Finding the pressure that gives Tl (hcp) a chosen volume per atom

This search looks for the pressure that gives Tl (hcp) a volume per atom of 27.2 Å³, to within 0.2 Å³. Each run is an r2SCAN calculation in VASP. The possible settings are 0, 1.5, 3 and 4.5 GPa. Values between them were not calculated.

A first calculation at 0 GPa yields 30.2 Å³. So far the value was too high. The search moved to 1.5 GPa because pressure lowers the volume per atom. This run gave 29.0 Å³. The step went in the right direction but fell short. At 3 GPa, further along, the value is 28.0 Å³. A straight line through the last two runs reaches the target at about 4.2 GPa. The nearest available setting is 4.5 GPa. It gives 27.1 Å³. This is within the tolerance, and the search ended.